Electron affinity of films that contain lead: search for a target value

To find which of 8 films that contain lead has an electron affinity of 4.171 eV within 0.040 eV, candidates are calculated singly with PW91 in VASP. Structures used here come from an earlier relaxation with PBE. For each candidate, the band gap is known from earlier calculations:

| candidate | crystal structure | film | band gap (eV) |
|---|---|---|---|
| Pb3SeS2(100) | C2/m | 12.9 Å | 1.01 |
| CsPbBr3(010) | Pnma | 9.3 Å | 3.28 |
| SnPb2SeS2(11-20) | P3m1 | 8.5 Å | 1.10 |
| Pb5Te2Se3(100) | C2/m | 19.4 Å | 0.55 |
| Pb3TeSe2(010) | C2/m | 20.2 Å | 0.39 |
| Pb4SeS3(10-10) | R-3m | 6.2 Å | 0.30 |
| PbS(10-10) | P6_3mc | 10.7 Å | 0.82 |
| SnPb2Se2S(11-20) | P3m1 | 8.6 Å | 1.00 |

The choice among films that contain lead is guided by earlier results. Within films that contain lead, a larger band gap mostly comes with a smaller electron affinity.

1. For SnPb2SeS2(11-20), the first candidate, the electron affinity comes out as 3.373 eV.
2. This is too low, so a crystal with a smaller band gap is next: Pb4SeS3(10-10), at 0.30 eV. It gives 4.354 eV.
3. Linear estimation places the target at a band gap near 0.45 eV. Among the candidates left, Pb3TeSe2(010) lies nearest, at 0.39 eV, and its result is 4.312 eV.
4. With the value too high, the next candidate is Pb5Te2Se3(100), with a larger band gap (0.55 eV). It yields 4.168 eV.

This is the crystal that was looked for, and the search ends.